The question was at which pressure the volume per atom of TaAlRu2 (Heusler) reached 13.880 Å³, within 0.040 Å³. I answered it with calculations using MS2 in VASP. Runs were possible at 0, 5, 10 and 15 GPa and at no other settings.

Starting at 0 GPa, I got 14.372 Å³. The result so far was too high, and pressure lowers the volume per atom. That pointed to 5 GPa as the next setting, which gave 14.114 Å³. From a linear estimate based on the last two runs, the target lay at about 9.5 GPa. I used 10 GPa, the nearest setting available, and got 13.879 Å³. That matched the target of 13.880 Å³ within the tolerance, so I stopped.